Determination of the share of W replaced by Mo required for a target density in WC (WC type)

Calculations at the optB86b-vdW level with VASP 6.6.1 were used to find the share of W replaced by Mo for which the density of WC (WC type) equals 15.676 g/cm³ to within 0.300 g/cm³. The search is limited to the values 0, 33.3, 66.7 and 100 %, at which calculations can be performed.

The search was started at 100 %, where 8.667 g/cm³ was found. The first run was performed at an end of the range of settings and fell short of the target. The remaining candidates therefore lay on one side only, and the calculation was repeated with 33.3 %, giving 13.258 g/cm³. Since the previous change was insufficient though correct in direction, the next run was made further on, at 0 %, yielding 15.524 g/cm³. Agreement within the tolerance was thereby reached after three runs, and the search was ended.